# Search over pressure for the net spin moment per atom of CrSb (NiAs type)

Target: net spin moment per atom of CrSb (NiAs type) at 1.11 μB ± 0.01 μB. Variable: pressure. Method LDA, program VASP 6.6.1. Runs are available only at 0, 2.5, 5, 7.5 and 10 GPa.

The first calculation, at 0 GPa, gives 1.14 μB. Result of the first run is above the target. That run already sat at the limit of the range, so the search can only move one way. 5 GPa gives 1.09 μB. From a linear fit to the last two runs, target near 3.0 GPa. Closest setting 2.5 GPa gives 1.11 μB. That meets the tolerance. No further runs needed.

Table of runs, in the sequence in which they were carried out:

| pressure (GPa) | net moment per atom (μB) |
|---|---|
| 0 | 1.14 |
| 5 | 1.09 |
| 2.5 | 1.11 |